Among 8 films with (101) faces, we want one whose surface energy comes to 0.79 J/m², within 0.04 J/m². The calculations use SevenNet-0+D3(BJ) in SevenNet, one candidate at a time. The table below lists the mean nearest-neighbour distance for each candidate, taken from earlier calculations.

```json
[
  {"candidate": "ZrO2(101)", "crystal structure": "P4_2/nmc", "film": "8.8 Å", "mean nearest-neighbour distance (Å)": 2.10},
  {"candidate": "BeO(101)", "crystal structure": "P4_2/mnm", "film": "11.6 Å", "mean nearest-neighbour distance (Å)": 1.57},
  {"candidate": "Bi2SeO2(101)", "crystal structure": "I4/mmm", "film": "3.7 Å", "mean nearest-neighbour distance (Å)": 2.31},
  {"candidate": "SnO2(101)", "crystal structure": "rutile", "film": "13.3 Å", "mean nearest-neighbour distance (Å)": 2.05},
  {"candidate": "MgZnO2(101)", "crystal structure": "I4_1/amd", "film": "7.7 Å", "mean nearest-neighbour distance (Å)": 2.04},
  {"candidate": "Li4WO4(101)", "crystal structure": "I4/m", "film": "8.7 Å", "mean nearest-neighbour distance (Å)": 1.89},
  {"candidate": "TiO2(101)", "crystal structure": "P4_2/mnm", "film": "9.9 Å", "mean nearest-neighbour distance (Å)": 1.85},
  {"candidate": "Ca4SiGe(101)", "crystal structure": "P4/mmm", "film": "4.1 Å", "mean nearest-neighbour distance (Å)": 3.06}
]
```

To choose well, we use what earlier results show for films with (101) faces, namely that a larger mean nearest-neighbour distance mostly comes with a lower surface energy. We begin with MgZnO2(101), and the result is 1.65 J/m². Too high. So we look for a larger mean nearest-neighbour distance and choose Ca4SiGe(101), at 3.06 Å. Its result is 0.61 J/m². The value is below the target. We move to a smaller mean nearest-neighbour distance and pick Bi2SeO2(101), with 2.31 Å, which gives 0.63 J/m². Since the result is too low, the next candidate should have a smaller mean nearest-neighbour distance. We take ZrO2(101) (2.10 Å) and get 1.29 J/m². This search ends without finding the crystal we wanted. According to the results so far and the rule we used to choose candidates, its mean nearest-neighbour distance should lie between 2.10 Å and 2.31 Å. None of the untried candidates has a mean nearest-neighbour distance in that range. Over all four runs, the closest result was the one for Bi2SeO2(101), at 0.63 J/m².